We want to find the pressure at which NbVO5 (Cm) has a lattice parameter a of 12.02 Å, to within 0.01 Å. The calculations are done with PBEsol in VASP. Each run must use one of the settings 0, 4, 8, 12 and 16 GPa. Other settings are not available.

Run 1 is made at 0 GPa. Result: 12.30 Å. Known from physics: pressure usually shortens the lattice parameters. With the current value too high, the search moves to 4 GPa and obtains 12.24 Å. Drawing a straight line through the last two results, we expect the target near 18.7 GPa. The closest setting we can use is 16 GPa. It gives 12.02 Å. With this, the target of 12.02 Å is met within the tolerance, and the search stops.